The mean nearest-neighbour distance of CaMgTe2Se8 (I-4) is to be brought to 2.646 Å, within 0.004 Å, by varying the pressure. Each run is a PET-MAD-S 1.6 calculation in UPET. Runs are possible only at the following settings: 0, 2, 4 and 8 GPa.

The first run, at 0 GPa, gives 2.690 Å. 2 GPa is chosen next, because the value is too high and pressure usually brings the atoms closer together. It gives 2.668 Å. By a straight line through the last two points, the target lies at about 4.0 GPa. 4 GPa is nearest and gives 2.647 Å. This matches the target of 2.646 Å within the tolerance, so the search ends after three runs.